At what strain along [100] under uniaxial stress does CoNi2PtSi4 (Pm) have a transverse strain of -0.80 %, within 0.07 %? This is determined by calculation, using PBEsol in VASP 6.6.1. For this study, calculations are possible at -2, -1, +1 and +2 % and at no other setting.

We began at +1 %, which gives -0.39 %.

The value so far is too high. Since a crystal that is stretched in one direction usually shrinks across it, the next setting is +2 %, on the side this indicates. It gives -0.80 %. That is close enough to the target, and the search stops at this point.